Matching a set longitudinal speed of sound within crystals with the cubic perovskite structure

The search covers 11 crystals with the cubic perovskite structure and seeks a longitudinal speed of sound of 2.7 km/s, within 0.1 km/s, using CHGNet 0.3.0 in the chgnet package for one candidate after another. Each candidate comes with a known mean atomic mass, given below.

```
candidate  mean atomic mass (u)
BaMoO3                    56.26
BaZrO3                    55.31
MgSnO3                    38.20
CsGeBr3                   89.05
HfPbO3                    86.74
SrSnO3                    50.87
SnPbO3                    74.78
BaSnO3                    60.81
MgTaO3                    50.65
CaSnO3                    41.36
BaRuO3                    57.28
```

The search relies on a trend from earlier results for crystals with the cubic perovskite structure: where the mean atomic mass is higher, the longitudinal speed of sound is mostly lower.

A calculation for HfPbO3, the first candidate, gives a longitudinal speed of sound of 5.0 km/s.

Since the value lies above the target, the search picks CsGeBr3, whose mean atomic mass of 89.05 u is higher. It gives 2.6 km/s.

With this match, the search concludes after two runs.